We want the pressure at which TaVSe5 (Pm) has a lattice parameter b of 3.812 Å, give or take 0.020 Å. The runs below use PBEsol in VASP 6.6.1. For this one, runs can be done at 0, 1, 2 and 3 GPa and nowhere in between.

At 3 GPa the result is 3.582 Å. At this point the result is too low. The physics helps here: pressure usually shortens the lattice parameters. So 1 GPa is the sensible next step, and it returns 3.777 Å. The last step helped but fell short, so the next run goes further, to 0 GPa. The result is 3.857 Å. So the search finishes without a setting that works. The target 3.812 Å lies between the values for the adjacent settings 0 GPa and 1 GPa, and neither is within tolerance. 1 GPa is the nearer of the two at 3.777 Å. Drawing a straight line between them gives an estimate of about 0.6 GPa.